For 10 crystals of space group C2/m, the volume per atom is not yet known. The crystal that reaches 29.058 Å³, within 0.800 Å³, is located by calculating the candidates successively with r2SCAN+D4 in the unnamed code. Each candidate is listed below with its mean atomic mass, a quantity already known:

| candidate | mean atomic mass (u) |
|---|---|
| Na2Al3AgO6 | 28 |
| InS | 73 |
| AlCl3 | 33 |
| Sb4Te3S3 | 97 |
| Li3Al2GaO6 | 20 |
| In2O3 | 56 |
| InBiTe3 | 141 |
| Bi8Te3SeO8 | 113 |
| Al2Ga2SiO8 | 27 |
| Bi8TeSe3O8 | 108 |

Earlier results for crystals of space group C2/m show that those with a higher mean atomic mass mostly have a larger volume per atom. This guides the choice of candidates.

The first candidate is InS, for which the volume per atom comes out as 23.916 Å³.

Being too low, this result points to a crystal with a higher mean atomic mass. The choice falls on Sb4Te3S3 (97 u), which yields 29.502 Å³.

The search thus ends with this crystal, whose value matches the target of 29.058 Å³ within the tolerance.